Among 12 crystals that contain silicon, a crystal with a mean nearest-neighbour distance of 1.71 Å, within 0.03 Å, was sought by calculating the mean nearest-neighbour distance of one candidate after another with LDA in CP2K 2026.2.

The mean atomic mass of each candidate is already known and is listed in the following table.

| candidate | structure | mean atomic mass (u) |
|---|---|---|
| SiGe5Sn4 | Imm2 | 87 |
| Si5C | Cmc2_1 | 25 |
| SiC | Ama2 | 20 |
| Cr4GaSiC2 | P-6m2 | 41 |
| ZrSiS | P4/nmm | 50 |
| Si6GeSn5 | Cm | 70 |
| VCo2Si2 | I4/mmm | 45 |
| Si3Ge | Pmn2_1 | 39 |
| Si7Ge4Pb | Cm | 58 |
| Zn3Al2Si3N8 | Pm | 28 |
| Si6GeSn | Pm | 45 |
| Si3Pb | R3m | 73 |

For crystals that contain silicon, earlier calculations indicate that the mean nearest-neighbour distance is mostly larger where the mean atomic mass is higher. The search made use of this.

1. A calculation for Si3Pb, the first candidate, yields 2.40 Å.
2. This is too high, so a crystal with a lower mean atomic mass is taken next: SiC, with a mean atomic mass of 20 u. It gives 1.71 Å.

Its result meets the target of 1.71 Å within the tolerance, which identifies it as the crystal sought.